The aim is to identify which of 9 films that contain hafnium has a density of states near the Fermi level of 0.45 states/eV per atom, within 0.01 states/eV per atom. The density of states near the Fermi level is calculated for one candidate at a time with r2SCAN in the unnamed plane-wave code. The table below lists the mean nearest-neighbour distance of the candidates, as determined in earlier calculations.

```
candidate,crystal structure,film,mean nearest-neighbour distance (Å)
Hf2CuPt(110),P4/mmm,7.0 Å,2.7624
HfTiSi4(010),Amm2,3.6 Å,2.4171
HfTiGa2As2(100),C2,8.9 Å,2.6254
HfNi2Si2(100),I4/mmm,5.6 Å,2.3253
Hf13Ta2Si10(101),–,"8 Å, Ta at the surface",2.5871
Hf2Ti2PdSi6Ge(100),–,"9 Å, Pd at the surface",2.5293
ZrHfC2(11-20),P-6m2,6.7 Å,2.0943
ZrHfCN(11-20),R3m,9.8 Å,2.1960
HfB2(11-20),P6/mmm,6.3 Å,1.9954
```

In earlier results for films that contain hafnium, the mean nearest-neighbour distance and the density of states near the Fermi level mostly rise together: a larger mean nearest-neighbour distance goes with a higher density of states near the Fermi level. This trend is used in selecting the next candidate.

1. A first calculation for Hf2Ti2PdSi6Ge(100) gave a density of states near the Fermi level of 0.49 states/eV per atom.
2. To bring the value down, the search moved to a smaller mean nearest-neighbour distance: HfTiSi4(010), with 2.4171 Å, gave 0.70 states/eV per atom.
3. Against the expected trend, HfTiSi4(010) moved the value further from the target. Factors other than the mean nearest-neighbour distance therefore play a part, and the search goes on. Since the value was above the target, ZrHfC2(11-20) was tried next, with a smaller mean nearest-neighbour distance of 2.0943 Å. The result was 0.45 states/eV per atom.

The target of 0.45 states/eV per atom is thereby met within the tolerance, and this crystal is identified as the one sought.